## Locating a target maximum zone-centre phonon frequency without LO shift within crystals of space group P4/mmm that contain arsenic

The maximum zone-centre phonon frequency without LO shift of 12 crystals of space group P4/mmm that contain arsenic is computed candidate by candidate at the PET-MAD-S 1.6 level in UPET until a value of 234.68 cm⁻¹ within 10.00 cm⁻¹ is obtained.

The mean atomic mass of each candidate, known beforehand, is listed below.

| candidate | mean atomic mass (u) |
|---|---|
| Al2AsN | 35.72 |
| CsHg4As3 | 145.00 |
| ScAs2S4I | 56.24 |
| AlTlAs2 | 95.30 |
| InPt6As | 170.03 |
| NaAs | 48.96 |
| Cs2AgAsBr6 | 92.80 |
| CsCd4AsN2 | 85.69 |
| Cs2AgAsCl6 | 66.13 |
| Sc2AlGaAs4 | 60.79 |
| TlAuAs2 | 137.80 |
| CsMg4AsN2 | 41.63 |

The choice of candidates is guided by earlier results for crystals of space group P4/mmm that contain arsenic, in which those with a higher mean atomic mass mostly show a lower maximum zone-centre phonon frequency without LO shift.

The first candidate, CsMg4AsN2, yields a maximum zone-centre phonon frequency without LO shift of 474.97 cm⁻¹. The value exceeds the target, so a candidate with a higher mean atomic mass is chosen. For TlAuAs2 (137.80 u), 235.81 cm⁻¹ is obtained. This crystal is therefore the one sought, and the search was ended after two runs.